Matching a target electronic permittivity within crystals that contain beryllium

Goal: among 12 crystals that contain beryllium, one with an electronic permittivity of 3.5, within 0.2. Candidates run one by one with PBEsol in Quantum ESPRESSO.

The table gives the band gap of each candidate, taken from earlier calculations.

| candidate | structure | band gap (eV) |
|---|---|---|
| Be4Se3S | P-43m | 2.378 |
| Be2C | antifluorite | 1.076 |
| ZnBe3O4 | I-42m | 4.387 |
| BeF2 | P3_121 | 8.332 |
| BeCd3SeS3 | R3m | 1.449 |
| CaBe2N2 | P-3m1 | 1.855 |
| BeO | rock salt | 8.366 |
| ZnBe2N2 | P-3m1 | 3.304 |
| BeO | zinc blende | 6.709 |
| BeSe | wurtzite | 3.081 |
| ZnBeS2 | P3m1 | 2.942 |
| Be3CdF8 | C2/m | 5.201 |

In earlier results for crystals that contain beryllium, the electronic permittivity is mostly lower when the band gap is larger. This is used to pick candidates.

1. Start with Be3CdF8. Its electronic permittivity is 2.5.
2. That is too low, so the next candidate has a smaller band gap: ZnBe3O4, with 4.387 eV. It gives 3.5.

This crystal lies within tolerance of the target, and the search is complete.